A search among crystals that contain bismuth for a prescribed density

Among 14 crystals that contain bismuth, one with a density within 0.100 g/cm³ of 5.423 g/cm³ is sought. Calculations are performed with LDA in VASP for a single candidate at a time.

The following table gives the known mean atomic mass for every candidate.

```
candidate         mean atomic mass (u)
BiTe (CsCl type)                   168
CsMgBiO3 (Cm)                       69
LiBi (P6_3/mmc)                    108
AgBiSCl2 (Cmcm)                     84
RuBi (rock salt)                   155
BiClO (P4/nmm)                      87
BiO (R3m)                          112
Ti2Bi2O7 (Fd-3m)                    57
BiP (rock salt)                    120
RbBi (CsCl type)                   147
In2Bi (P-6m2)                      146
LiBi (P4/mmm)                      108
In2Bi (P6_3/mmc)                   146
BiTeI (P3m1)                       154
```

Among crystals that contain bismuth, a higher mean atomic mass has in earlier results mostly gone with a higher density, and the selection is guided accordingly.

1. The first candidate is In2Bi (P6_3/mmc), with a calculated density of 8.999 g/cm³.
2. This is too high, so a crystal with a lower mean atomic mass is taken next. The choice is AgBiSCl2, with a mean atomic mass of 84 u, and it gives 6.252 g/cm³.
3. A linear estimate from the two latest results gives a mean atomic mass of approximately 65 u. Of the candidates not yet calculated, CsMgBiO3 lies nearest at 69 u, and it yields 5.355 g/cm³.

The search among the crystals is therefore complete, with this crystal meeting the target of 5.423 g/cm³.